Using LAMMPS 22 Jul 2025 and EAM, we sought the biaxial strain in the (001) plane at which the mean nearest-neighbour distance of FeCo6Pt7 (C2/m) comes to 2.5858 Å, with a tolerance of 0.0030 Å. No setting other than 0, +1, +2 and +3 % can be run.

First result: 2.6120 Å, at 0 %.

With the first run at an extreme setting and its value too high, the search can only continue to one side. +1 % gives 2.5948 Å.

Still short of the target after the last step, we go further to +3 %, which yields 2.5619 Å.

A linear estimate from the last two runs puts the target at about +1.5 %, so we run the closest setting, +2 %, and get 2.5782 Å.

The target of 2.5858 Å falls between the results for +1 % and +2 %, two adjacent settings, and neither result is within tolerance. So no setting fits. The closest is +2 % (2.5782 Å), and a straight line between the two meets the target at roughly +1.5 %.

All runs, in the order made:

| strain (%) | mean nearest-neighbour distance (Å) |
|---|---|
| 0 | 2.6120 |
| 1 | 2.5948 |
| 3 | 2.5619 |
| 2 | 2.5782 |